### Search over biaxial strain in the (10-10) plane for a target in-plane stress of Si2GeSn3 (P3m1)

The aim is an in-plane stress of 0.5 GPa for Si2GeSn3 (P3m1), within 0.1 GPa, and the biaxial strain in the (10-10) plane needed for it is determined by calculation (PBE, VASP). Only the settings -1, -0.5, +0.5 and +1 % are available for the runs.

A first run was made at −1 %, giving −1.2 GPa. The result so far is too low. Given that more stretching needs more tensile stress, the appropriate next setting is −0.5 %, and the value obtained with it is −0.6 GPa. A straight line through the last two runs reaches the target at about +0.42 %. The nearest available setting, +0.5 %, was run next and gave 0.5 GPa. As the target is reached within the tolerance, the search is stopped. Three runs were made in all.

The table below lists every run described above, in chronological order.

| strain (%) | in-plane stress (GPa) |
|---|---|
| −1 | −1.2 |
| −0.5 | −0.6 |
| 0.5 | 0.5 |